## Determination of the strain along [100] under uniaxial stress that sets the density of Fe4CoPt5 (P4/mmm)

Target: a density of 16.215 g/cm³ for Fe4CoPt5 (P4/mmm), within 0.009 g/cm³. Variable: strain along [100] under uniaxial stress. Method: PET-OMat-S in UPET 0.3.1. The available settings are restricted to -2.25, -1.5, -0.75 and 0 %.

A first calculation at 0 % gives 16.039 g/cm³.

So far the result is too low. It is known that stretching a crystal usually lowers its density. The next setting is therefore −0.75 %, and it yields 16.096 g/cm³.

The last two runs define a straight line that meets the target at about −2.32 %. At −2.25 %, the nearest setting available, the result is 16.214 g/cm³.

This is within the tolerance of the target, and the search stops after three runs.

All runs are collected in the following table in chronological order.

| strain (%) | density (g/cm³) |
|---|---|
| 0 | 16.039 |
| −0.75 | 16.096 |
| −2.25 | 16.214 |